### Selecting a crystal with a prescribed density from crystals that contain nickel

Which of 15 crystals that contain nickel has a density of 8.3 g/cm³, within 0.2 g/cm³? The density is calculated with LDA in SIESTA for one candidate at a time.

The table below lists each candidate together with its mean atomic mass, which is known beforehand.

```
candidate,structure,mean atomic mass (u)
CoNi3Si8,P4/mmm,38.3
NiPdGe2,Pmn2_1,77.6
Co4NiCuS8,F-43m,43.9
Co5Ni2Si2Ge2,P3m1,55.8
NiB,CsCl type,34.8
NiPtSiGe,Pmc2_1,88.6
Ni2PdRuSi2Ge2,Pm,65.8
CoNiO2,R-3m,37.4
VNiPt,Imm2,101.6
FeNi,CsCl type,57.3
Ni2Si,antifluorite,48.5
NiSe2,CdI2 type,72.2
CoNi3Si3Ge,Pm,49.0
NiHgPd2O4,C2/m,67.0
SrNi2Ge2,I4/mmm,70.1
```

The choice of candidates is guided by earlier results for crystals that contain nickel, in which a higher mean atomic mass mostly coincides with a higher density.

First, Ni2Si is calculated, giving a density of 6.9 g/cm³.

Too low a value calls for a higher mean atomic mass, so FeNi (57.3 u) follows. It gives 8.9 g/cm³.

The last two results, joined by a straight line, point to a mean atomic mass of about 54.7 u. Co5Ni2Si2Ge2, with 55.8 u, is the closest remaining candidate and gives 8.3 g/cm³.

The search ends with Co5Ni2Si2Ge2, whose value of 8.3 g/cm³ meets the target after three runs.